## Progress report: searching films with (001) faces for a chosen net spin moment per atom

Which of the 14 films with (001) faces reaches a net spin moment per atom of 0.37 μB, within 0.08 μB? We answer this by calculating candidates one at a time with r2SCAN in the unnamed plane-wave code. The crystal structures were relaxed beforehand with PBE, a different method from the one used for these values. The table below lists the density of states near the Fermi level of each candidate, taken from earlier calculations.

```
candidate          crystal structure                     film  DOS within 0.2 eV of the Fermi level (states/eV per atom)
Ti3BSe2(001)                       –    9 Å, B at the surface                                                      0.514
Mn2AlSb(001)                    P2_1                   14.8 Å                                                      0.561
VO2(001)                        C2/m                   18.5 Å                                                      0.327
FeGe(001)                      P2_13                    9.3 Å                                                      0.645
Cr3Te4(001)                     C2/m                   18.4 Å                                                      0.349
Fe3Ni2Sb10(001)                    –   8 Å, Ni at the surface                                                      0.702
Mn2Fe5Ni7(001)                     –   9 Å, Mn at the surface                                                      0.816
Al6Co2Cu4Pt3(001)                  –  13 Å, Co at the surface                                                      0.339
Fe2Ni(001)                    I4/mmm                   22.2 Å                                                      0.712
Fe5Ni7Cu2(001)                     –   9 Å, Cu at the surface                                                      0.789
GaMo4S8(001)                   F-43m                   14.7 Å                                                      0.245
MnFe6(001)                      C2/m                   11.3 Å                                                      0.781
Fe2TeO6(001)                P4_2/mnm                   17.9 Å                                                      0.305
Ni3Pt(001)                      C2/m                    8.5 Å                                                      0.959
```

Earlier results for films with (001) faces show that those with a higher density of states near the Fermi level mostly have a larger net spin moment per atom. We use this to guide the choice of candidates.

1. A first run for GaMo4S8(001) yields 0.07 μB.
2. That is too low, so the next candidate should have a higher density of states near the Fermi level. We chose VO2(001), whose density of states near the Fermi level is 0.327 states/eV per atom, and it gives 0.33 μB.

That matches the target of 0.37 μB within the tolerance, and the search ends after two runs.